For HfSnO4 (P-4m2), the question is what pressure gives a density of 9.24 g/cm³, within 0.03 g/cm³. Runs at different settings were calculated in UPET with PET-MAD-S 1.6. No settings other than 0, 3, 6, 9 and 12 GPa can be used in the calculations.

Starting at 0 GPa, the calculated value is 8.82 g/cm³. Because pressure raises the density, and the value at this point is too low, it makes sense to move to 3 GPa. This run gave 8.98 g/cm³.

A straight line through the last two runs reaches the target at about 7.9 GPa. The nearest setting available is 9 GPa, which gives 9.25 g/cm³. With this value inside the tolerance, the search is finished.